This search looks for the biaxial strain in the (001) plane that gives In2BP3 (I-4m2) a density of 4.439 g/cm³, within 0.010 g/cm³. All runs use rev-vdW-DF2 in CP2K. The choice is limited to -3.6, -2.4, -1.2 and 0 %. Runs at other settings are not possible.

Run 1, at -1.2 %: 4.504 g/cm³.

The value so far is too high. It is known that stretching a crystal usually lowers its density. So the next setting is 0 %. It gives 4.438 g/cm³. The value is within the tolerance. The target was 4.439 g/cm³. Runs made: two runs.